### Which biaxial strain in the (0001) plane brings WSeS (P-3m1) to the target band gap?

We want the biaxial strain in the (0001) plane that brings the band gap of WSeS (P-3m1) to 0.621 eV, allowing 0.006 eV either way. Calculations with PBE+D3(BJ) in GPAW 26.7.0 settle this. We can only run the calculation at -1.5, 0, +1.5 and +3 %.

The starting point is -1.5 %, with a result of 0.736 eV. A first run at the outermost setting gave a value that was too high. The only way to go from there is toward the other end, so we tried 0 % next and got 0.714 eV. The last step helped but did not go far enough, so we move on to +1.5 %. The result there is 0.701 eV. The direction was right, the distance too short. A run further along at +3 % gives 0.622 eV. That is within the tolerance, so the search stops here.